### TiPbTeO2 (I4mm): which pressure gave the mean nearest-neighbour distance we were after

What we set out to find was the pressure that brought the mean nearest-neighbour distance of TiPbTeO2 (I4mm) to 2.313 Å within 0.005 Å, using PET-OMAD-S calculations in UPET. Only the settings 0, 5, 10 and 20 GPa are admissible for the calculations.

We started at 5 GPa and got 2.283 Å.

At this point the value was too low. We knew that pressure usually brings the atoms closer together, so we moved to 0 GPa, which gave 2.310 Å. That landed within the tolerance, which ended the search.